Which of 10 crystals of space group Amm2 had a formation energy of −0.86 eV/atom, within 0.10 eV/atom? To find out, we calculated the formation energy of one candidate at a time, using r2SCAN in VASP.

Before starting, we collected the mean nearest-neighbour distance of every candidate from earlier calculations, as shown in the following table.

| candidate | mean nearest-neighbour distance (Å) |
|---|---|
| Zr3TiO8 | 2.0072 |
| HfTi3Si8 | 2.4995 |
| TaNbVCN2 | 2.0695 |
| GaIn3Sb3P | 2.6172 |
| ScCuSn2O6 | 2.0074 |
| KScPb2O6 | 2.1692 |
| Ba2HfTiO6 | 2.1319 |
| KScPb2S6 | 2.4470 |
| IrWO5 | 1.8941 |
| In2Au2SnSb | 2.8612 |

We used a trend seen in earlier results for crystals of space group Amm2: those with a larger mean nearest-neighbour distance mostly had a higher formation energy. This guided which candidate we picked.

The first candidate was Ba2HfTiO6, and its formation energy came out as −3.60 eV/atom. Too low. We moved to a crystal with a larger mean nearest-neighbour distance and chose In2Au2SnSb, at 2.8612 Å. Its result was −0.14 eV/atom. The last two results defined a straight line, which met the target at a mean nearest-neighbour distance of about 2.7094 Å. We chose GaIn3Sb3P (2.6172 Å) as the closest match and obtained −0.25 eV/atom. We were above the target. Following the rule of thumb, we tried KScPb2S6, whose mean nearest-neighbour distance of 2.4470 Å is smaller. The result was −0.81 eV/atom. Since this matched the target of −0.86 eV/atom closely enough, we had found the crystal we wanted.